At which pressure does the density of Ti2SiPb3O9 (P4/mmm) come to 8.674 g/cm³, within 0.020 g/cm³? Calculations with PBEsol in VASP 6.6.1 answer this. You may choose from 0, 2.5, 5, 7.5 and 10 GPa, and no other settings are possible.

We start at 0 GPa and obtain 8.581 g/cm³. So far the result is too low, and it is known that pressure raises the density. The search therefore continues with 2.5 GPa and obtains 8.688 g/cm³. With this, the result is within the tolerance and we stop after two runs. If one interpolates between the runs, 8.674 g/cm³ itself falls at about 2.17 GPa.